Calculations with HSEsol in the unnamed code are run on 10 crystals of three elements in turn. The aim is a minimum direct gap of 1.640 eV. The tolerance is 0.100 eV. PBE was used for an earlier relaxation of the crystal structures. The search uses the known mean atomic mass of each candidate, given below.

```
candidate,structure,mean atomic mass (u)
HfSn3S8,R-3m,65.9
PbZrO3,cubic perovskite,69.3
Hf3TiO8,P4/mmm,59.3
NiSbO3,R3,45.7
Mn2BiBr,P-6m2,99.7
SnSiO4,P-42_1m,35.1
GaIn3P4,Cm,67.3
AgReO4,I4_1/a,59.7
Li7TaO6,R3,23.3
ZnIn2O4,spinel,51.3
```

For crystals of three elements, earlier results show a trend. Where the mean atomic mass is higher, the minimum direct gap is mostly smaller. The choice of candidates follows this trend.

The first calculation is for SnSiO4. The minimum direct gap is 3.510 eV. The value is too high. AgReO4 is calculated next, because its mean atomic mass of 59.7 u is higher. The result is 3.938 eV. The result for AgReO4 does not follow the rule of thumb. It lies further from the target. Other factors besides the mean atomic mass matter. Since the value is too high, the next crystal needs a higher mean atomic mass. Mn2BiBr has a mean atomic mass of 99.7 u. Its calculated value is 0.530 eV. This result is too low. The next candidate therefore has a lower mean atomic mass. It is GaIn3P4, with a mean atomic mass of 67.3 u. Its result is 1.167 eV. The result lies below the target. The search moves to a lower mean atomic mass. The next candidate is HfSn3S8, with 65.9 u. It yields 1.573 eV. The sought crystal has been found. No further candidates are checked.